## Elastic constant C12 screening across crystals of space group Fm-3m

This section searches 11 crystals of space group Fm-3m for one with an elastic constant C12 of 5.88 GPa to within 1.00 GPa, calculating the elastic constant C12 of each candidate in turn with PET-OMAD-S in UPET. For each candidate, the formation energy from earlier calculations is as follows.

| candidate | formation energy (eV/atom) |
|---|---|
| Cs2SnI6 | -1.080 |
| Li6MgCl8 | -1.885 |
| K2SeBr6 | -1.039 |
| Cs2AgBiBr6 | -1.245 |
| Na6CdI8 | -1.242 |
| Li3Au | -0.364 |
| Rb2SeBr6 | -1.072 |
| Cs2SeBr6 | -1.122 |
| LiPt7 | -0.248 |
| LaMg3 | -0.076 |
| Na6CdBr8 | -1.528 |

The selection uses a trend seen in earlier results for crystals of space group Fm-3m: a higher formation energy mostly comes with a higher elastic constant C12.

Run 1: Na6CdI8, elastic constant C12 3.81 GPa. Below target, so the next choice is Cs2SeBr6, with a higher formation energy of -1.122 eV/atom. It yields 5.37 GPa. With a deviation from 5.88 GPa inside the tolerance, this crystal is the one sought.